**Finding the biaxial strain in the (001) plane that gives Si5Ge3C2 (I-4m2) the wanted mean nearest-neighbour distance**

At which biaxial strain in the (001) plane does Si5Ge3C2 (I-4m2) have a mean nearest-neighbour distance of 2.1645 Å? We accept a deviation of 0.0020 Å. The calculations use PBEsol in VASP. Only the settings 0, +1, +2 and +3 % can be used for the runs.

The first run is at 0 %. It gives 2.1325 Å. The current value is too low. Because stretching a crystal usually moves its atoms apart, the next setting is +2 %. This run gives 2.1531 Å. We draw a straight line through the last two results. It meets the target at about +3.1 %. We run at +3 %, the closest setting we have, and get 2.1636 Å. This is close enough to 2.1645 Å. We stop after three runs.